Finding the biaxial strain in the (001) plane at which SnPb3O4 (I4mm) reaches a target density

This section asks which biaxial strain in the (001) plane gives SnPb3O4 (I4mm) a density of 8.378 g/cm³, within 0.010 g/cm³, and answers it with rev-vdW-DF2 calculations in VASP. Calculations can be done at -2.4, -1.2, 0, +1.2 and +2.4 % and at no other setting.

Starting at +2.4 %, the result is 8.332 g/cm³. It is known that stretching a crystal usually lowers its density. With the current value too low, the search continues at 0 %, which yields 8.430 g/cm³. A linear estimate from the last two runs puts the target at about +1.3 %. The nearest available setting, +1.2 %, gives 8.374 g/cm³. This is within the tolerance, and the search ends.